# Dependence of the in-plane stress of Ti2Si3C5 (R3m) on the biaxial strain in the (0001) plane

The aim is to find the biaxial strain in the (0001) plane at which the in-plane stress of Ti2Si3C5 (R3m) reaches 5.5 GPa, within 1.0 GPa. Calculations with PBEsol in VASP are used to answer this. Calculations are available only at the settings -2.4, -1.2, +1.2 and +2.4 %.

Starting at +2.4 %, the calculation produces 9.3 GPa.

The value so far is too high. Since more stretching needs more tensile stress, the next run used +1.2 %, which gave 4.9 GPa.

This meets the target of 5.5 GPa within the tolerance, and the search concludes after two runs.

Between the runs, an interpolated estimate gives about +1.36 % as the setting for exactly 5.5 GPa.